At what pressure does GaCuCl4 (Cmmm) reach a mean nearest-neighbour distance of 2.344 Å, within 0.003 Å? I worked it out with PBEsol calculations in VASP. My runs are limited to 0, 2, 4, 6 and 8 GPa, with nothing in between.

I started at 2 GPa and got 2.361 Å.
At this point the value is too high. Since pressure usually brings the atoms closer together, I moved to 4 GPa, which gave 2.344 Å.
This is close enough to 2.344 Å, so no further runs were needed.